### A survey of crystals of space group P3m1 in search of a wanted band gap

Which of 12 crystals of space group P3m1 has a band gap of 1.5 eV, within 0.1 eV? We answer this by calculating candidates one by one with G0W0@PBE in VASP. The geometries used here come from an earlier relaxation with LDA. Below we list the mean atomic mass of all candidates, which is already known.

```
candidate	mean atomic mass (u)
GaAlSb2	85
Mg3SeS2	36
Sc3BN4	25
Cd3SeS2	80
MgZn2S3	42
MgZn2O3	34
GaAlAs2	62
GaInP2	62
Al2SbAs	63
In3BN4	51
YGaN2	47
In3AsP2	80
```

For crystals of space group P3m1, a higher mean atomic mass mostly goes with a smaller band gap, as earlier results show. We use this to choose among the candidates.

For GaAlSb2, the first candidate, the result is 0.9 eV.

The value lies below the target, so the next candidate should have a lower mean atomic mass. We choose Cd3SeS2 (80 u) and obtain 1.5 eV.

This crystal is the one we were looking for, found after two runs.